The aim is to find the biaxial strain in the (11-20) plane at which Co5Pd (P-6m2) has a strain normal to the plane of 1.2 %, to within 0.2 %. Runs are made with MEAM in LAMMPS 22 Jul 2025. Possible runs are restricted to the settings -2.4, -1.2, +1.2 and +2.4 %.

We start at +1.2 % and obtain −1.0 %. So far the result is too low. From physics we know that a crystal that is stretched in a plane usually gets thinner across it. Following that, the next run is at −1.2 %, which gives 1.2 %. With this, the target 1.2 % is met within the tolerance. The search is complete.